### The lattice parameter a of Si3Sn3N8 (Pm) as a function of share of Sn replaced by Ge

At which share of Sn replaced by Ge does the lattice parameter a of Si3Sn3N8 (Pm) reach 7.926 Å, within 0.020 Å? I answer this question with calculations using LDA in SIESTA 5.4.2. Calculations are available only at the following settings: 0, 33.3, 66.7 and 100 %.

A first calculation at 0 % yields 8.193 Å. I began at one end of the range of settings, and the result there was too high. All remaining candidates lie on the opposite side, so the second run uses 66.7 %. It gives 7.915 Å. With this result inside the tolerance, no further runs are needed. The search took two runs. By interpolation, the setting that gives exactly 7.926 Å lies near 64.1 %.